## Locating a prescribed shear modulus within crystals of space group Pm-3m

Which of 9 crystals of space group Pm-3m has a shear modulus of 94 GPa, within 3 GPa? The shear modulus is calculated with PET-OMAD-S in UPET, one candidate at a time.

Previous calculations provide the following mean nearest-neighbour distance for the candidates.

```
candidate  mean nearest-neighbour distance (Å)
ZrW3N4                                   2.181
LaSc3As4                                 2.823
Y3InC                                    2.634
Na3LiH4                                  2.320
Ti3CdC                                   2.267
Rb4Br3Cl                                 3.389
Y4BiAs3                                  2.945
HfIn3N4                                  2.320
Sr3SnTe4                                 3.265
```

The choice of the next candidate follows a trend from earlier results for crystals of space group Pm-3m: where the mean nearest-neighbour distance is larger, the shear modulus is mostly lower.

Run 1: Rb4Br3Cl, with a shear modulus of 7 GPa. Since the value is below the target, the search moves to a smaller mean nearest-neighbour distance. Na3LiH4, at 2.320 Å, yields 19 GPa. The value is too low. The candidate ZrW3N4 has a smaller mean nearest-neighbour distance, 2.181 Å, and its result is 115 GPa. A straight line through the last two results puts the target at a mean nearest-neighbour distance of about 2.211 Å. Of the remaining candidates, Ti3CdC comes nearest (2.267 Å) and gives 94 GPa. With this result inside the tolerance, the crystal is identified and the search is complete after four runs.